We next determine the pressure that gives La2MgTiO6 (P2_1/c) a lattice parameter a of 5.541 Å, within 0.005 Å, through a series of CHGNet 0.3.0 calculations in the chgnet package. Runs are available at 0, 3, 6, 9 and 12 GPa and at no other settings.

At 0 GPa, the starting point, the result is 5.575 Å. The value so far is too high. Since pressure usually shortens the lattice parameters, the next run moved to 3 GPa, which gave 5.543 Å. This is within the tolerance of the target value, so the search ends here after two runs.